The question is which of 10 scandium-doped crystals that contain oxygen reaches a change in volume per atom of -2.20 %, give or take 0.20 %. Each candidate gets its own SevenNet-l3i5 calculation in SevenNet 0.13.0.

Here is the distance to the site's neighbours of each candidate, from earlier calculations:

| candidate | crystal structure | defect | mean distance to neighbours (Å) |
|---|---|---|---|
| CaH2CClO3 | C2/m | Sc-doped, cell of 32 atoms | 2.37 |
| La2O3 | Ia-3 | Sc-doped, cell of 40 atoms | 2.23 |
| SrTiO3 | I4/mcm | Sc-doped, cell of 40 atoms | 2.70 |
| LiNbO3 | R3c | Sc-doped, cell of 40 atoms | 2.14 |
| CaSnO3 | cubic perovskite | Sc-doped, cell of 40 atoms | 2.77 |
| LuYO3 | P3m1 | Sc-doped, cell of 30 atoms | 2.06 |
| ZrHfO4 | P-4m2 | Sc-doped, cell of 24 atoms | 2.11 |
| HfTiO4 | Pmc2_1 | Sc-doped, cell of 24 atoms | 2.06 |
| Y2O3 | Ia-3 | Sc-doped, cell of 40 atoms | 2.19 |
| Sr2TiO4 | I4/mmm | Sc-doped, cell of 35 atoms | 2.08 |

Earlier results for scandium-doped crystals that contain oxygen show that those with a larger distance to the site's neighbours mostly have a smaller change in volume per atom. We can use that to guide the choice. Starting with Sc-doped LuYO3, the result is -0.65 %. Since the result is above the target, we pick Sc-doped La2O3 with its larger distance to the site's neighbours of 2.23 Å. That gives -2.38 %. That's within the tolerance of the target, so we have found our crystal.